### Finding the biaxial strain in the (001) plane at which ZnHg3Te4 (P-4m2) has a desired volume per atom

Calculations with LDA in GPAW 26.7.0 were used to locate the biaxial strain in the (001) plane at which the volume per atom of ZnHg3Te4 (P-4m2) came to 31.718 Å³, within 0.030 Å³. Only the settings -1.2, 0, +1.2 and +2.4 % were available for the calculations.

A first calculation was performed at 0 % and yielded 31.464 Å³. Because stretching a crystal usually gives it more volume and the last result was too low, the search proceeded to +2.4 %. This run gave 31.889 Å³.

A linear estimate based on the last two runs gave about +1.4 %, and the next calculation was made at the nearest setting, +1.2 %. It gave 31.697 Å³. The target of 31.718 Å³ was thus met within the tolerance, and no further runs were made.